For WMo3Te8 (Imm2), runs with optB88-vdW in CP2K search for the pressure that brings the band gap to 0.70 eV, within 0.01 eV. Runs are possible only at 0, 1.5, 3, 4.5 and 6 GPa.

At 6 GPa, the first run gives 0.53 eV. A first run at the outermost setting fell short, giving a value that was too low. Settings on the opposite side are all that remain. At 4.5 GPa, the result is 0.57 eV. Drawing a straight line through the last two points puts the target near -0.4 GPa, so 0 GPa comes next and gives 0.78 eV. From the last two results, a straight line suggests roughly 1.7 GPa. The nearest choice is 1.5 GPa, which gives 0.69 eV. The target of 0.70 eV is met within the tolerance, and the search is complete after four runs.